For SrHfTi2O6 (P4/mmm), the pressure is sought at which the lattice parameter c equals 7.6051 Å to within 0.0030 Å. The calculations use r2SCAN in VASP 6.6.1. Only the settings 0, 2, 4 and 6 GPa are available for runs.

The first run, at 0 GPa, gives 7.6503 Å. It is known that pressure usually shortens the lattice parameters. With the current value too high, this points to 2 GPa as the next setting, which gives 7.6272 Å. Drawing a straight line through the last two results places the target at about 3.9 GPa. The run is made at 4 GPa, the nearest setting, and gives 7.6048 Å. The target is 7.6051 Å, and this result falls within the tolerance. The search ends after three runs.

All runs described above are listed below in the order in which they were made.

<table>
<tr><th>pressure (GPa)</th><th>c (Å)</th></tr>
<tr><td>0</td><td>7.6503</td></tr>
<tr><td>2</td><td>7.6272</td></tr>
<tr><td>4</td><td>7.6048</td></tr>
</table>